**Worked exercise: setting the volume per atom of Al2InN3 (P3m1) through the strain along [1-100] under uniaxial stress**

We wanted to find the strain along [1-100] under uniaxial stress at which the volume per atom of Al2InN3 (P3m1) came to 12.03 Å³, within 0.01 Å³, and answered this with PBEsol calculations in VASP. The available settings were -3, -2, -1 and 0 %, and no calculations were made between or beyond them.

The search started with a run at −3 %, which gave 11.89 Å³. At this stage the value was too low. It is known that stretching a crystal usually gives it more volume. The search therefore continued with −2 %, and the result was 11.95 Å³. The linear estimate from the last two runs was about −0.7 %. The closest setting available was −1 %, and it gave 12.01 Å³. That step moved in the right direction but fell short, so we went on to 0 % and obtained 12.06 Å³. Between −1 % and 0 % there were no further settings to try. The target, 12.03 Å³, lay between their results, and both missed it by more than the tolerance. The closest result was 12.01 Å³, from −1 %. A linear interpolation reached the target at about −0.6 %.

For reference, the runs were tabulated as follows, in the sequence in which they were performed.

```
strain (%)  volume per atom (Å³)
−3                         11.89
−2                         11.95
−1                         12.01
0                          12.06
```